This entry finds the strain along [010] under uniaxial stress at which the uniaxial stress of Pt4Si3Ge (Pm) reaches 1.0 GPa, within 0.1 GPa. Calculations with PBE in VASP 6.6.1 supply each value. Only the settings -1, -0.5, +0.5 and +1 % are available for this search.

At −1 %, the first calculation gives −1.2 GPa.

The current value is too low. It is known that more stretching needs more tensile stress. This points the search to −0.5 %, and the run there gives −0.6 GPa.

A straight line through the last two runs reaches the target at about +0.83 %. The nearest available setting is +1 %, and it gives 1.2 GPa.

Since the results at −0.5 % and +1 % bracket the target, the search continues at +0.5 %, between the two. This gives 0.6 GPa.

The search ends without a match. The results for +0.5 % and +1 %, two adjacent settings, enclose 1.0 GPa but both miss the tolerance. Of the two, +1 % comes closest with 1.2 GPa. Interpolating linearly between them gives an estimate of about +0.83 %.